## The energy above the bulk of sheets that contain bismuth: a search for a given value

Calculations with r2SCAN+D3(BJ) in GPAW were made, one candidate at a time, to find which of 13 sheets that contain bismuth reached an energy above the bulk of 0.57 J/m², within 0.01 J/m². The mean nearest-neighbour distance of each candidate was already known from earlier calculations and is listed below.

```
candidate,form,mean nearest-neighbour distance (Å)
Bi2TeSe2,single layer,2.9374
BiTeI,3 layers,3.1157
BiSbSe3,2 layers,2.8545
Bi2Se3,2 layers,2.8943
Bi2Te3,single layer,3.0919
SrBiS2F,single layer,2.5466
Tl2Pt4Bi3I3,single layer,2.7557
BiSbTe2Se,single layer,2.9712
BiSbTeSe2,single layer,2.8952
GeSnBi4Se8,2 layers,2.8166
BiSbTe3,single layer,3.0501
BiTeCl,3 layers,2.9661
Bi2S3,single layer,2.7735
```

For sheets that contain bismuth, a larger mean nearest-neighbour distance had mostly coincided with a lower energy above the bulk in earlier results, so candidates were selected with this in mind. First, BiTeI was calculated, with a result of 0.27 J/m². The value fell short of the target, and SrBiS2F, whose mean nearest-neighbour distance of 2.5466 Å was smaller, was calculated next. It gave 0.57 J/m². It was thus the crystal the search had aimed at, and no further candidates were examined.